## Locating the thickness of a film with (110) faces at which NaCl (rock salt) attains a prescribed electron affinity

This section follows a search for the thickness of a film with (110) faces that gives NaCl (rock salt) an electron affinity of 1.37 eV, within 0.01 eV, the electron affinity being calculated with PBE0@PBE in GPAW. Before these calculations were made, the structures had been relaxed with a different method, PBE. Only the settings 6, 10.1, 14.1 and 18.1 Å are open to calculation, which means that the value in question has to be located within this fixed set.

We begin at 6 Å, where the calculation gives 1.47 eV.

The search began at an end of the available settings, where the result proved too high. With every remaining option on the opposite side, the natural next step was 10.1 Å, and it produced 1.37 eV. The result falls within the tolerance of the target, and the search is complete after two runs.